### Finding the thickness of a film with (100) faces that gives VO2 (P4_2/mnm) a target work function

For VO2 (P4_2/mnm), find the thickness of a film with (100) faces that gives a work function of 5.533 eV, within 0.004 eV. Method RPBE, program SIESTA. All structures had been relaxed with PBEsol before these calculations. The settings are limited to 4.5, 6.8, 9.1 and 11.3 Å.

Beginning at 4.5 Å: 5.244 eV. Too low at the first run, which used the outermost setting. The next run therefore uses 6.8 Å and gives 5.521 eV. Right direction, not far enough. Next 11.3 Å: 5.559 eV. Since the target falls between 6.8 Å and 11.3 Å, 9.1 Å is tried. It gives 5.531 eV. The target of 5.533 eV is met within tolerance, so the search stops here.